**Finding the biaxial strain in the (0001) plane that sets the minimum direct gap of MgZnSe2 (P6_3mc)**

We look for the biaxial strain in the (0001) plane at which MgZnSe2 (P6_3mc) has a minimum direct gap of 1.543 eV. A deviation of up to 0.020 eV is accepted. Each run is an AM05 calculation with SIESTA. Structure relaxation was done separately, with LDA. Runs can be done at 0, +1.2, +2.4 and +3.6 % and nowhere else. Any answer has to come from one of these settings.

We start at 0 %. The result is 1.991 eV. The opening run used one end of the settings. Its value is above what we want. Only the settings on one side can help now. With +1.2 %, the result is 1.870 eV. From a linear estimate, the target lies at about +4.4 %. We pick +3.6 %, the nearest available setting, and get 1.547 eV. This matches 1.543 eV within the tolerance. No further runs are needed.